We determine the biaxial strain in the (001) plane at which the in-plane stress of Zn2Si (antifluorite) reaches -2.75 GPa within 0.20 GPa, using HSE12s calculations in the unnamed plane-wave code. The accessible settings are limited to -2, -1, +1 and +2 %.

We start at -1 % and obtain -1.26 GPa.

At this stage the result is too high. It is known that more stretching needs more tensile stress. The search therefore moves to -2 %, which yields -2.71 GPa.

Agreement with the target of -2.75 GPa is within the tolerance, which concludes the search after two runs.